## Finding the number of layers at which WMoS4 (C2/m) reaches a target band gap

For WMoS4 (C2/m), the number of layers is sought at which the band gap equals 2.371 eV to within 0.040 eV. The runs use HSE06@PBE in GPAW 26.7.0. Before these calculations, the structures were relaxed with PBE+D3(BJ). Calculations can be done at 1, 2, 3 and 4 layers and at no other setting.

A first calculation at 4 layers yields 1.491 eV.

A value that is too low at the outermost setting leaves a single direction open. The search therefore continues with 3 layers and obtains 1.551 eV.

Since the last step fell short, the next run goes further, to 2 layers, and gives 1.799 eV.

Moving in the same direction, since the last step did not go far enough, the next run at 1 layer yields 2.352 eV.

With this value the target of 2.371 eV is met, and no further run is needed.